### Which strain along [0001] under uniaxial stress gives AlGa2In3N6 (P31m) the band gap I wanted

I searched for the strain along [0001] under uniaxial stress at which the band gap of AlGa2In3N6 (P31m) comes to 2.38 eV, with a tolerance of 0.02 eV, running PBE0@PBE in GPAW. All geometries had been relaxed with PBEsol before I ran these calculations. I can only run the calculations at -3, -1.5, 0, +1.5 and +3 %, so the answer has to come from one of those settings.

I started at 0 % and got 2.27 eV. That falls short of the target. With only one run the direction is unknown, so I checked −3 %, which gives 2.46 eV. Fitting a straight line to the last two points puts the target near −1.7 %, so I ran the closest available setting, −1.5 %, and got 2.38 eV. With 2.38 eV at −1.5 %, the target of 2.38 eV is met after three runs.